### Looking through crystals that contain palladium for the right maximum atomic spin moment

We have 11 crystals that contain palladium and want one whose maximum atomic spin moment is 1.90 μB, give or take 0.10 μB. The maximum atomic spin moment is calculated with PBE in GPAW, one candidate at a time.

From previous calculations we know the density of states near the Fermi level for every candidate. Here they are:

| candidate | structure | DOS within 0.2 eV of the Fermi level (states/eV per atom) |
|---|---|---|
| CoNi3PdPt3 | Pmm2 | 1.346 |
| MnFeNi3Pd3 | P-4m2 | 0.676 |
| Fe2PdPt | Pmmm | 0.681 |
| MnFeNi4Pd2 | P-4m2 | 0.700 |
| MnFeNi5Pd | Amm2 | 0.699 |
| NiPd | P4/mmm | 1.648 |
| Co2Pd | C2/m | 1.070 |
| MnFePd2 | Pmmm | 0.809 |
| Ni3Pd | P-6m2 | 2.104 |
| Fe2Co3Pd3 | Pmmm | 0.862 |
| MnZnPd2 | Pmmm | 0.308 |

For crystals that contain palladium, past results suggest that a smaller maximum atomic spin moment usually comes with a higher density of states near the Fermi level. We pick candidates with that in mind. The search opens with MnFePd2. Its maximum atomic spin moment is 3.69 μB. The value is too high, so we went for NiPd, which has a higher density of states near the Fermi level of 1.648 states/eV per atom. It gives 0.82 μB. Going by a linear estimate from the last two results, the target lies at a density of states near the Fermi level of about 1.332 states/eV per atom. The best match left is CoNi3PdPt3 at 1.346 states/eV per atom, giving 2.00 μB. That matches the target of 1.90 μB, so this crystal is our answer and the search is done.